Candidates: 10 crystals that contain silicon. Target orbital moment of the most magnetic element 0.0403 μB ± 0.0020 μB. One calculation per candidate, PBEsol, VASP 6.6.1. Earlier calculations give the following maximum atomic spin moment for the candidates.

| candidate | structure | max. spin moment of an atom (μB) |
|---|---|---|
| Fe6SiSn2 | P-62m | 2.30 |
| Fe6Si2B | P-62m | 2.14 |
| Mn3Si | P6_3/mmc | 1.31 |
| Fe6SiPb | R-3m | 2.46 |
| Fe6SiGeSn | P-6 | 2.31 |
| Fe6Si | R-3m | 2.25 |
| Fe6SiGeB | P-6 | 2.20 |
| FeCo2Si | Heusler | 2.67 |
| MnNiSi | P6_3/mmc | 2.27 |
| ZnFe2Co4Si | P4/nmm | 2.70 |

Among crystals that contain silicon, those with a larger maximum atomic spin moment have mostly had a higher orbital moment of the most magnetic element in earlier results, so the search uses maximum atomic spin moment as a guide. First candidate: ZnFe2Co4Si. Orbital moment of the most magnetic element: 0.0521 μB. Above target, so smaller maximum atomic spin moment next: Fe6SiPb, maximum atomic spin moment 2.46 μB, gives 0.0411 μB. This crystal fits. No further candidates checked.